The question addressed is which of 12 crystals of space group I4/mmm has a Fermi velocity of 4.2 ×10⁵ m/s, within 0.1 ×10⁵ m/s. The Fermi velocity is calculated one candidate at a time with LDA in CP2K. The crystal structures had been relaxed with PBEsol before these calculations were made. Known values of the mean atomic mass are available for every candidate, as listed here.

\begin{tabular}{lr}
\hline
candidate & mean atomic mass (u) \\
\hline
TiH2 & 16.6 \\
VNi3 & 56.8 \\
Mn3Ga & 58.6 \\
TiGa3 & 64.3 \\
Ti2AlCu & 46.6 \\
Ti2InCu & 68.5 \\
FeCo2 & 57.9 \\
MnGaNi2 & 60.5 \\
VAl3 & 33.0 \\
Cr2Al & 43.7 \\
Zr2Cu & 82.0 \\
FeNi3 & 58.0 \\
\hline
\end{tabular}

Among crystals of space group I4/mmm, a higher mean atomic mass has mostly been found together with a higher Fermi velocity in earlier results. The choice of the next candidate is guided by this.

A first calculation was made for Ti2InCu, giving 3.4 ×10⁵ m/s. To bring the result up, a candidate with a higher mean atomic mass is needed. The next calculation is for Zr2Cu, with a mean atomic mass of 82.0 u, and gives 4.2 ×10⁵ m/s. Since this crystal meets the target, it is taken as the result of the search, which required two runs.